# Matching a target minimum optical phonon frequency within crystals of space group I-42m that contain antimony

This search covers 11 crystals of space group I-42m that contain antimony. It looks for a minimum optical phonon frequency of 42.2 cm⁻¹, within 4.0 cm⁻¹. Each run is a PBEsol calculation in VASP for a single candidate.

Known values of the volume per atom from earlier calculations are listed for all candidates.

```
candidate  volume per atom (Å³)
B4Sb3As                  16.768
Al4Sb2AsP                25.273
Ga4SbAs2P                23.301
B4Sb2AsP                 15.089
Al4SbAs2P                23.692
Ga4Sb3As                 27.019
AlIn3Sb4                 33.192
In4SbAs2P                28.954
In4SbAs3                 29.775
Al4SbAs3                 24.408
Al4Sb3As                 27.596
```

Guide for the search: earlier results for crystals of space group I-42m that contain antimony. In these, the minimum optical phonon frequency is mostly lower where the volume per atom is larger.

1. The first calculation is for Al4Sb3As. The result is 66.5 cm⁻¹.
2. Since the value is too high, In4SbAs3 follows. Its volume per atom of 29.775 Å³ is larger. The calculation gives 44.3 cm⁻¹.

Its value meets the target of 42.2 cm⁻¹ within the tolerance. The search stops with this crystal.